# Adjusting the share of Zn replaced by Mg to set the longitudinal speed of sound of Zn3CdO4 (Amm2)

At which share of Zn replaced by Mg does the longitudinal speed of sound of Zn3CdO4 (Amm2) reach 5.185 km/s, within 0.050 km/s? Calculations with PBEsol in VASP answer this. Only a discrete set of settings can be examined here, namely 0, 33.3, 66.7 and 100 %.

The search starts at 100 %, where the calculation gives 6.203 km/s. The first run used a setting at one end of the available range, and its value came out too high. Only the settings on one side of it therefore remain, and the next is 33.3 %, which gives 5.407 km/s. A linear estimate from the last two runs places the target near 15 %. We take the nearest available setting, 0 %, and obtain 5.182 km/s. This lies within the tolerance of the target, so the search ends after three runs.